# Finding the biaxial strain in the (001) plane that gives CrWN2 (Pmm2) a target mean nearest-neighbour distance

The aim is to find the biaxial strain in the (001) plane at which CrWN2 (Pmm2) has a mean nearest-neighbour distance of 2.098 Å (tolerance 0.002 Å). Calculations were run with PBEsol in Quantum ESPRESSO 7.5. The available settings are limited to -1.6, -0.8, 0, +0.8 and +1.6 %.

A first calculation at 0 % returns 2.089 Å. The value so far is too low. Since stretching a crystal usually moves its atoms apart, the next run used +1.6 %, which gave 2.107 Å. From a linear estimate the target should lie at roughly +0.80 %. The run is made at +0.8 %, the closest available setting, and returns 2.098 Å. This is within the tolerance of the target, so the search ends here.